## Searching among crystals of space group P-43m that contain nitrogen for a chosen formation energy

Here we search among 9 crystals of space group P-43m that contain nitrogen for a crystal with a formation energy of -0.60 eV/atom, give or take 0.07 eV/atom. Each candidate is calculated separately with PBEsol in VASP. To guide the search, we use the mean atomic mass, which is already known for every candidate and is listed in the following table.

| candidate | mean atomic mass (u) |
|---|---|
| Mg4VN4 | 23 |
| LuSc3N4 | 46 |
| Mg4OsN4 | 38 |
| Sc3GaN4 | 33 |
| Cu4NCl | 51 |
| Li4BrN | 20 |
| Y4ZnN4O | 49 |
| In3BN4 | 51 |
| Au4BrN | 147 |

Earlier work on crystals of space group P-43m that contain nitrogen shows a trend that helps here, since a higher mean atomic mass tends to come with a higher formation energy. Following this trend, we can pick the next candidate more sensibly. We begin with In3BN4, whose formation energy comes out as -0.06 eV/atom. The result is too high. Following our rule, we turn to Mg4VN4, which has a lower mean atomic mass of 23 u, and obtain -0.42 eV/atom. To bring the value down toward the target, we pick a crystal with a lower mean atomic mass, namely Li4BrN with 20 u. It yields -0.56 eV/atom. This crystal therefore meets the target of -0.60 eV/atom within the tolerance, and the search stops after three runs.